**Finding a crystal of the right maximum zone-centre phonon frequency without LO shift among crystals that contain oxygen**

We search 11 crystals that contain oxygen for a maximum zone-centre phonon frequency without LO shift of 860.9 cm⁻¹, within 10.0 cm⁻¹, calculating one candidate at a time with PET-OMAD-S in UPET.

We begin from the mean nearest-neighbour distances obtained in earlier calculations, shown for each candidate in the table that follows.

| candidate | structure | mean nearest-neighbour distance (Å) |
|---|---|---|
| CaLi2PbO4 | I-42m | 2.04 |
| LaCuO2 | R-3m | 1.95 |
| RuO2 | rutile | 1.94 |
| TaNbV2O10 | P4 | 1.73 |
| LaAsO4 | I4_1/a | 1.86 |
| Ba2PbO4 | I4/mmm | 2.27 |
| V2AgBiO7 | C2 | 1.81 |
| Li2TaAsO6 | R-3 | 1.89 |
| NaScO2 | R-3m | 2.20 |
| MgCdGe2O6 | Pmn2_1 | 1.95 |
| HfTiSi2O8 | Immm | 1.83 |

Since earlier results for crystals that contain oxygen show that a larger mean nearest-neighbour distance mostly comes with a lower maximum zone-centre phonon frequency without LO shift, we choose the next candidate with this in mind.

LaCuO2 is calculated first, and its maximum zone-centre phonon frequency without LO shift is 626.0 cm⁻¹.

The result is too low, so we pick TaNbV2O10, which has a smaller mean nearest-neighbour distance of 1.73 Å. Its calculation gives 975.8 cm⁻¹.

The linear estimate from the last two results is a mean nearest-neighbour distance of roughly 1.80 Å. Among those left, V2AgBiO7, at 1.81 Å, is nearest, and its calculation gives 879.9 cm⁻¹.

Taking the last two results as points on a straight line places the target at a mean nearest-neighbour distance near 1.83 Å. With 1.83 Å, HfTiSi2O8 is the nearest remaining candidate. It gives 862.2 cm⁻¹.

This is the crystal we were looking for, so the search ends here after four runs.